The question addressed here is which strain along [110] under uniaxial stress gives Ca2ZnN2 (I4/mmm) a mean nearest-neighbour distance of 2.0576 Å, with a tolerance of 0.0006 Å. The answer is obtained from optB88-vdW calculations in VASP. Calculations are available only at the following settings: -2.4, -1.2, 0, +1.2 and +2.4 %.

At +2.4 %, the starting point, the calculation returns 2.0546 Å. At the extreme setting used first, the computed value is too low. The remaining settings lie on a single side, and 0 % is taken next. It gives 2.0605 Å. Fitting a straight line to the two most recent runs gives an estimate of about +1.2 %. The nearest setting that can be used is +1.2 %, where the result is 2.0574 Å. This is sufficiently close to 2.0576 Å, and the search concludes at this point.